For ZnSe (zinc blende), the question is which share of Se replaced by S brings the volume per atom to 22.492 Å³, within 0.200 Å³. Runs with PET-OMAD-S in UPET settle it. For this question the available settings are 0, 25, 50, 75 and 100 %, and the answer must be drawn from among them.

At 100 %, the starting point, the result is 19.223 Å³. Because the opening run used a setting at the end of the range and fell short, every remaining candidate lies on a single side of it. We take 50 % next and obtain 20.741 Å³. We moved the right way, though not far enough, and so continue to 25 %, which yields 21.543 Å³. Continuing in the same direction to 0 %, since the last step fell short, we find 22.375 Å³. The result meets the target of 22.492 Å³ within the tolerance, which ends the search after four runs.